### Selecting among crystals of space group Cm by mean nearest-neighbour distance

The aim is to find, among 10 crystals of space group Cm, one whose mean nearest-neighbour distance equals 2.67 Å within 0.03 Å. Candidates are calculated one at a time with SevenNet-0, using SevenNet.

The mean atomic mass of each candidate is already known and is listed below.

| candidate | mean atomic mass (u) |
|---|---|
| AlIn3O6 | 46.7 |
| HfTa3Nb2N6 | 82.6 |
| Hf2Ti3C2N3 | 56.7 |
| Hg2TeS | 140.2 |
| Sc2Al3InCu3O12 | 31.8 |
| Sc2SiGeO7 | 27.5 |
| In6SbAs4P | 95.1 |
| MgZn4CdO6 | 41.2 |
| Sc3AlInN5 | 34.7 |
| Al2Se2S | 48.8 |

For crystals of space group Cm, earlier results indicate that the mean nearest-neighbour distance is mostly larger where the mean atomic mass is higher. This trend guides the search. Sc2SiGeO7 is calculated first and gives a mean nearest-neighbour distance of 1.76 Å. Since the result falls short of the target, the next candidate has a higher mean atomic mass. This is In6SbAs4P (95.1 u), which gives 2.65 Å. This crystal meets the target, and no further candidates are examined.